## Fe4Te3S (I4mm): finding the pressure that gives the wanted volume per atom

This report tracks a search: we vary the pressure for Fe4Te3S (I4mm) until its volume per atom reaches 17.76 Å³ within 0.10 Å³, calculating with PBE+D3(BJ) in GPAW. At present the workflow accepts just the settings 0, 3, 6 and 12 GPa.

The first run, at 0 GPa, gives 19.33 Å³.

The current value is too high, and pressure lowers the volume per atom. The next run therefore uses 6 GPa and returns 17.71 Å³.

This is within the tolerance, so the search ends.

An interpolation between the runs puts the exact value of 17.76 Å³ at about 5.81 GPa.